Searching crystals of space group P4/mmm for a set volume per atom

The task was to find, among 12 crystals of space group P4/mmm, one whose volume per atom was 16.6 Å³ within 0.6 Å³. Candidates were calculated one at a time with r2SCAN in VASP. The table gives the mean atomic mass of each candidate, known in advance.

| candidate | mean atomic mass (u) |
|---|---|
| RbHf2AlO6 | 56.54 |
| La2CuAg | 112.31 |
| BaSbPO2 | 64.41 |
| Al2CoCu | 44.11 |
| ZrGeN2 | 47.97 |
| TiTaAl5Co | 52.83 |
| TiNbCo6 | 61.80 |
| Al5Ag3 | 57.31 |
| SrFeO2 | 43.87 |
| CsPbIBr2 | 125.36 |
| Ca2MgPN | 29.89 |
| HgSnSe2 | 119.31 |

In earlier results for crystals of space group P4/mmm, the volume per atom was mostly larger when the mean atomic mass was higher. The candidates were chosen with this in mind.

For the first candidate, TiTaAl5Co, the volume per atom came out as 14.9 Å³. This was too low, so the next candidate had a higher mean atomic mass: Al5Ag3, at 57.31 u. It gave 16.5 Å³. That matched the target of 16.6 Å³, so the search stopped after two runs.